At what biaxial strain in the (100) plane does the mean nearest-neighbour distance of LiZnSb (P4/nmm) reach 2.809 Å, to within 0.001 Å? Calculations with PBE in Quantum ESPRESSO answer the question. Any answer has to come from a short list, since runs are available at 0, +0.5, +1 and +1.5 % and nowhere in between.

Starting at 0 %, we obtain 2.804 Å. At this point the value is too low. It is well established that stretching a crystal usually moves its atoms apart, so +1 % is the sensible next step. It gives 2.809 Å. That is within the tolerance, so the search stops here.